The question addressed is which biaxial strain in the (11-20) plane gives Ge2PbC (R3m) a mean nearest-neighbour distance of 2.1714 Å to within 0.0010 Å. The answer comes from a series of PET-MAD-S 1.6 calculations in UPET 0.3.1. Runs are possible only at the following settings: -1.6, -0.8, 0, +0.8 and +1.6 %.

The first run, at 0 %, gives 2.1817 Å. The latest result is too high. The next setting is taken from the side indicated by the fact that stretching a crystal usually moves its atoms apart, so the search proceeds to −0.8 %, where the value is 2.1717 Å. This result lies within the tolerance around the target of 2.1714 Å, so the search stops here after two runs.